Which of 13 crystals that contain titanium has a density of 8.711 g/cm³, within 0.300 g/cm³? Density is calculated for one candidate at a time with LDA in GPAW.

Mean atomic mass is already known for each candidate:

```
candidate	mean atomic mass (u)
TiSi2 (Cmcm)	35
TiSi7C8 (P3m1)	21
Mg2TiGeO6 (R3)	27
TiCu (P4/mmm)	56
TiPtSi (half-Heusler)	90
TiTeSe (P-6m2)	85
Ti3InN4 (Pm-3m)	39
TiRuWC (P6_3mc)	86
Ba2TiPbO6 (Fm-3m)	63
ZrTiPb2O6 (Fm-3m)	65
Ti2Se3S (P3m1)	61
TiAl2 (Cmmm)	34
Ti2TaCo3 (P4/mmm)	76
```

In earlier results for crystals that contain titanium, mean atomic mass and density mostly rise together: a higher mean atomic mass means a higher density. This informs which candidate is tried.

The search starts with TiAl2, which gives 3.721 g/cm³. This is too low, so a crystal with a higher mean atomic mass is next: Ti2TaCo3, with 76 u. It gives 10.002 g/cm³. Fitting a straight line to the last two points gives a mean atomic mass of about 67 u. ZrTiPb2O6, at 65 u, is the nearest match left. It yields 8.511 g/cm³. With 8.511 g/cm³, ZrTiPb2O6 meets the target of 8.711 g/cm³ after three runs.